**The share of Hf replaced by Sn at which ZrHfS4 (P2/m) reaches a desired lattice parameter a**

We look for the share of Hf replaced by Sn that brings the lattice parameter a of ZrHfS4 (P2/m) to 5.882 Å, within 0.003 Å, using PET-MAD-S 1.6+D3(BJ) calculations in UPET. Each candidate setting must come from this list: 0, 25, 50, 75 and 100 %.

We start at 0 % and obtain 5.826 Å.

The search starts at an extreme setting, and the value there is too low. That leaves only one direction to go. Setting 50 % comes next and yields 5.882 Å.

That is within the tolerance, so the search stops here.